Which of 11 crystals that contain nickel has a Young's modulus of 171.6 GPa, within 3.0 GPa? I calculate the Young's modulus one candidate at a time with EAM in LAMMPS 22 Jul 2025.

For each candidate, the volume per atom is already known from earlier calculations:

| candidate | volume per atom (Å³) |
|---|---|
| Zr2FeNi3 (R-3m) | 13.496 |
| NiAg2Pd (Pmmm) | 15.130 |
| Fe6NiCu (P4/mmm) | 11.842 |
| Fe4CoNi2Pt (P4/mmm) | 11.513 |
| Fe2Co3Ni3 (Pmmm) | 11.176 |
| FeCoNi2 (Pmmm) | 11.115 |
| NiAg3 (Cmmm) | 15.860 |
| Fe2Ni5 (C2/m) | 10.537 |
| Co3NiCu4 (Pm) | 11.414 |
| Co2Ni2Pd3Pt (Amm2) | 12.994 |
| Fe2NiPd (Pmm2) | 12.518 |

Among crystals that contain nickel, a larger volume per atom has mostly gone with a lower Young's modulus in earlier results. This guides which candidate I try next.

1. Starting with Fe4CoNi2Pt, I obtain 123.1 GPa.
2. Too low. I pick Fe2Ni5, with a smaller volume per atom of 10.537 Å³, and get 321.1 GPa.
3. A linear estimate places the target at about 11.274 Å³ in volume per atom. Among the remaining crystals, Fe2Co3Ni3 (11.176 Å³) is nearest. Its result is 161.0 GPa.
4. Fitting a straight line to the last two results gives a volume per atom of about 11.134 Å³. The nearest candidate left is FeCoNi2, at 11.115 Å³, which gives 170.7 GPa.

This crystal meets the target, which ends the search after four runs.